For BeS (zinc blende), the aim was to find the strain along [001] under uniaxial stress at which the minimum direct gap came to 7.51 eV, to within 0.01 eV. This was done by calculations with PBE0@PBE, using GPAW. All structures used here had first been relaxed with PBE. Calculations could be performed at -3, -2, -1 and 0 %, and at these settings alone.

The first run, at 0 %, gave 7.53 eV.

The first run used the extreme setting at one end of the available range, and its value was already too high. Only settings on one side of it could therefore bring the value down, and the next run used -2 %, which gave 7.48 eV.

A linear estimate from the last two runs placed the target near -0.8 %. The run was made at the nearest available setting, -1 %, and gave 7.51 eV.

It fell within the tolerance, so the search stopped at this point.